**Selecting a crystal from crystals of four elements by its elastic constant C12**

The task is to identify, among 14 crystals of four elements, a crystal whose elastic constant C12 equals 38 GPa within 4 GPa. Calculations are performed with GFN1-xTB in tblite for one candidate at a time. The starting point is the mean nearest-neighbour distance of the candidates, taken from earlier calculations and given in the following table.

| candidate | mean nearest-neighbour distance (Å) |
|---|---|
| HfW3Se4S4 (P-6m2) | 2.4974 |
| MgGa4CdO8 (R3m) | 1.9679 |
| TaW2MoS8 (P3m1) | 2.4324 |
| Al4SbAsP2 (R3m) | 2.3926 |
| WMoSe2S2 (P-6m2) | 2.4868 |
| YAl2Ga5O12 (R3) | 1.9116 |
| HfTi3CN3 (R3m) | 2.0884 |
| Ga3InAsP3 (P3m1) | 2.4459 |
| Ga3InAsN3 (P3m1) | 2.1109 |
| NbW2MoS8 (P-6m2) | 2.4282 |
| ZrW3Se5S3 (P3m1) | 2.5013 |
| Al3BAs2P2 (P3m1) | 2.2554 |
| Al3Ga4As6P (I-4m2) | 2.4452 |
| NbW2MoS8 (P3m1) | 2.4286 |

The choice of candidate follows a trend seen in earlier results for crystals of four elements: where the mean nearest-neighbour distance is larger, the elastic constant C12 is mostly lower.

1. We begin with YAl2Ga5O12, and the calculation gives 129 GPa.
2. To bring the value down toward the target, a crystal with a larger mean nearest-neighbour distance is chosen next: Al3Ga4As6P, at 2.4452 Å, which gives 28 GPa.
3. By a straight line through the last two results, the target lies near a mean nearest-neighbour distance of 2.3924 Å. Al4SbAsP2 comes closest among the rest (2.3926 Å) and gives 60 GPa.
4. From the last two results on a straight line, the target lies at about 2.4288 Å in mean nearest-neighbour distance. The run on NbW2MoS8 (P3m1) (2.4286 Å) gives 40 GPa.

The crystal therefore matches the target within the tolerance and is the one the search was looking for.